### What biaxial strain in the (0001) plane brings InSb (wurtzite) to the wanted maximum zone-centre phonon frequency without LO shift

We look for the biaxial strain in the (0001) plane that brings the maximum zone-centre phonon frequency without LO shift of InSb (wurtzite) to 176.05 cm⁻¹, allowing a deviation of 0.70 cm⁻¹. Each run uses PET-OMAD-S in UPET. Only the settings -2, -1, 0, +1 and +2 % are available for the runs, so the answer has to be one of these.

A first run is made at 0 %, and it gives 173.71 cm⁻¹. This is too low, and a single run does not show which way to go, so a second run is made at -1 %. It gives 176.22 cm⁻¹. This meets the target of 176.05 cm⁻¹ within the tolerance, and the search ends.